## A wanted bulk modulus and where to find it among crystals that contain aluminium

We now ask which of 9 crystals that contain aluminium has a bulk modulus of 199 GPa, within 5 GPa, calculating the bulk modulus for one candidate at a time with PBEsol in Quantum ESPRESSO 7.5.

Before starting, we list the mean nearest-neighbour distance of each candidate, which is known from earlier calculations.

| candidate | structure | mean nearest-neighbour distance (Å) |
|---|---|---|
| MgZnAl4Se8 | F-43m | 2.51 |
| YSc2AlN4 | P2/m | 2.21 |
| Al3BP2N2 | P-4m2 | 1.95 |
| Al2PN | R-3m | 2.22 |
| Zr2AlB6 | R-3m | 2.00 |
| Sc3AlO | Pm-3m | 2.35 |
| AlPb3 | Cu3Au type | 3.39 |
| MgAlGaO4 | Imma | 1.94 |
| Al2GaN3 | I-4m2 | 1.90 |

Among crystals that contain aluminium, a larger mean nearest-neighbour distance has mostly gone together with a lower bulk modulus in earlier results. We use this trend to decide which candidate to try next. Beginning with AlPb3, we find a bulk modulus of 48 GPa. To raise the result, a candidate with a smaller mean nearest-neighbour distance is selected: Al2PN (2.22 Å), giving 151 GPa. Since the value is too low, the search turns to a smaller mean nearest-neighbour distance, choosing Al2GaN3 (1.90 Å). It gives 198 GPa. The result lies close enough to the target of 199 GPa, and this crystal is therefore the one sought.